Matching a wanted maximum zone-centre phonon frequency without LO shift within crystals that contain niobium

Which of these 13 crystals that contain niobium has a maximum zone-centre phonon frequency without LO shift of 120.2 cm⁻¹, within 20.0 cm⁻¹? We calculate the maximum zone-centre phonon frequency without LO shift one candidate at a time with PBEsol in the unnamed code. Here is the mean atomic mass of every candidate, which we know beforehand.

```json
[
  {"candidate": "Ta2NbCN2", "structure": "P3m1", "mean atomic mass (u)": 82.47},
  {"candidate": "NbP", "structure": "WC type", "mean atomic mass (u)": 61.94},
  {"candidate": "TaNbN", "structure": "P3m1", "mean atomic mass (u)": 95.95},
  {"candidate": "Nb4VC2N3", "structure": "P-6m2", "mean atomic mass (u)": 48.86},
  {"candidate": "TiNbCo6", "structure": "P-6m2", "mean atomic mass (u)": 61.80},
  {"candidate": "TaNbSi2", "structure": "Immm", "mean atomic mass (u)": 82.51},
  {"candidate": "Hf2NbCN2", "structure": "P-3m1", "mean atomic mass (u)": 81.65},
  {"candidate": "NbRu", "structure": "CsCl type", "mean atomic mass (u)": 96.99},
  {"candidate": "Li4TiNb3", "structure": "Im-3m", "mean atomic mass (u)": 44.29},
  {"candidate": "Sr2ZrNbO6", "structure": "I4/m", "mean atomic mass (u)": 45.54},
  {"candidate": "BaNb6O16", "structure": "Amm2", "mean atomic mass (u)": 41.34},
  {"candidate": "Sr2NbRuO6", "structure": "I4/m", "mean atomic mass (u)": 46.52},
  {"candidate": "Ta2Nb2VN5", "structure": "P-6m2", "mean atomic mass (u)": 66.87}
]
```

Earlier results for crystals that contain niobium show that those with a higher mean atomic mass mostly have a lower maximum zone-centre phonon frequency without LO shift. We use this to choose the next candidate. We start with Ta2NbCN2: 680.6 cm⁻¹. Since that is too high, we choose TaNbN, with a higher mean atomic mass of 95.95 u, and obtain 558.7 cm⁻¹. That is too high, so the next pick has a higher mean atomic mass: NbRu, at 96.99 u. It gives 131.9 cm⁻¹. The search stops with this crystal, since it is the one we were looking for.